Sought: which of 12 films with (010) faces has an ionisation energy of 5.71 eV, within 0.10 eV. The ionisation energy is calculated with MS2 in VASP, one candidate at a time. Structures were relaxed beforehand with PBEsol, not with the method used here.

Earlier calculations give the following values of band gap for the candidates.

| candidate | crystal structure | film | band gap (eV) |
|---|---|---|---|
| HfSiO4(010) | Cmmm | 16.3 Å | 1.63 |
| GePbSeS(010) | Pmn2_1 | 11.5 Å | 0.77 |
| Li2MnO2F(010) | Cc | 13.1 Å | 0.62 |
| K4TeC4S3N4(010) | – | 13 Å, Te at the surface | 4.04 |
| B4PN3(010) | Cm | 4.1 Å | 1.95 |
| K4C4S3N4O(010) | – | 13 Å, O at the surface | 4.78 |
| SnS(010) | Pnma | 10.0 Å | 0.80 |
| NaHO(010) | P2_1/m | 10.1 Å | 2.93 |
| Al2In3As4N(010) | R3m | 8.1 Å | 0.92 |
| MgZnO2(010) | – | 11 Å, Mg at the surface | 1.80 |
| K4SeC4S3N4(010) | – | 13 Å, Se at the surface | 4.48 |
| SiGeO4(010) | Cmmm | 12.3 Å | 2.64 |

The choice was guided by earlier results for films with (010) faces: where the band gap is larger, the ionisation energy is mostly higher as well.

The search starts with NaHO(010), for which an ionisation energy of 4.22 eV is obtained.

The result is too low, so a crystal with a larger band gap is taken next: K4C4S3N4O(010), with 4.78 eV. It gives 5.79 eV.

This crystal meets the target. The search was completed in two runs.